Selecting crystals that contain gallium by their effective electron mass

We sought the crystal among 11 crystals that contain gallium whose effective electron mass is 0.217 mₑ, within 0.010 mₑ. The effective electron mass was calculated for one candidate at a time with MS2 in VASP. The calculations used structures that had previously been relaxed with PBEsol.

The following table reports, for each candidate, the band gap obtained in earlier calculations.

| candidate | structure | band gap (eV) |
|---|---|---|
| LiGaTeS | R3m | 1.712 |
| AlGa2BN4 | Pm | 2.732 |
| Sc2AlGaO6 | R3 | 4.883 |
| Sc2GaIn2N5 | Cm | 1.836 |
| ScAlGa2O6 | R3 | 4.255 |
| AlGaIn2N4 | P3m1 | 0.502 |
| AlGa4InN6 | P3m1 | 1.101 |
| LaGa2BiO6 | P-3m1 | 2.311 |
| Y5GaN6 | P-6m2 | 1.193 |
| Ga3InP4 | R3m | 1.521 |
| ZnGa4CdO8 | F-43m | 2.150 |

The search is guided by a trend seen in earlier results for crystals that contain gallium. In these, a larger band gap is mostly accompanied by a larger effective electron mass.

The first candidate was Sc2GaIn2N5, with an effective electron mass of 0.195 mₑ. The last result fell short of the target. We therefore moved to a larger band gap and calculated ZnGa4CdO8 (2.150 eV), obtaining 0.214 mₑ. It is therefore the crystal that was looked for. The search required two runs.